### Search among crystals that contain zinc for a given mean nearest-neighbour distance

Using r2SCAN+D4 in the unnamed code, candidates from 13 crystals that contain zinc are calculated in turn to find a mean nearest-neighbour distance of 2.61 Å, within 0.03 Å. Known mean atomic mass of each candidate:

```
candidate           mean atomic mass (u)
MgZnCd2Te4 (Pm)                    103.1
Zn3CdS4 (P-43m)                     54.6
MgZnGaAgS4 (I-4)                    49.4
Zn8TeSe3S4 (Pm)                     63.5
MgZn3Cd2O6 (P31m)                   45.1
Zn5SeS4 (R3m)                       53.4
Zn5CdSe6 (P3m1)                     76.1
ZnTe (zinc blende)                  96.5
Mg3ZnO4 (R-3m)                      25.3
ZnCd3Se4 (I-42m)                    89.8
Mg3Zn2CdSe6 (P31m)                  65.8
MgZnIn4O8 (F-43m)                   48.4
Zn2AlAgO4 (I-42m)                   41.2
```

The choice follows earlier results for crystals that contain zinc: those with a higher mean atomic mass mostly have a larger mean nearest-neighbour distance as well.

A first calculation for Zn8TeSe3S4 gives 2.37 Å. Since the value is too low, Zn5CdSe6 is tried next for its higher mean atomic mass of 76.1 u. It gives 2.46 Å. The last two results give a linear estimate of about 97.1 u for the mean atomic mass. Among the remaining crystals ZnTe is closest, at 96.5 u. It gives 2.64 Å. Close enough to 2.61 Å, so this crystal is the one looked for.